Finding the strain along [11-20] under uniaxial stress that gives InMo3Se3 (P6_3/m) the wanted volume per atom

Here we search for the strain along [11-20] under uniaxial stress that gives InMo3Se3 (P6_3/m) a volume per atom of 23.222 Å³, within 0.030 Å³. Each run is a calculation with PET-OMat-S in UPET 0.3.1. For this question, the runs are limited to -3, -1.5, 0, +1.5 and +3 %. Other settings cannot be computed here.

The first run, at 0 %, gives 22.964 Å³. The current result is too low. We can use what we know, namely that stretching a crystal usually gives it more volume, to pick +1.5 % as the next setting. It gives 23.070 Å³. Following a straight line through the last two runs, the target should be at about +3.7 %. So we try +3 %, the nearest available setting, and get 23.225 Å³. This result is within the tolerance, and we are done after three runs.